Tuning the shortest interatomic distance of Mn3Ir (P6_3/mmc) by biaxial strain in the plane normal to [001]

The question here is the biaxial strain in the plane normal to [001] at which the shortest interatomic distance of Mn3Ir (P6_3/mmc) comes to 2.402 Å, within 0.001 Å. It is answered by calculations with PBEsol in the unnamed plane-wave code. Calculations can be done at -2.37, -1.11, -1.05 and 0 % and at no other setting.

The first value, obtained at −1.05 %, is 2.391 Å. It is known that stretching a crystal usually moves its atoms apart. With the current value too low, the search continues at 0 %, which yields 2.402 Å. The result lies close enough to 2.402 Å, so the search stops after two runs.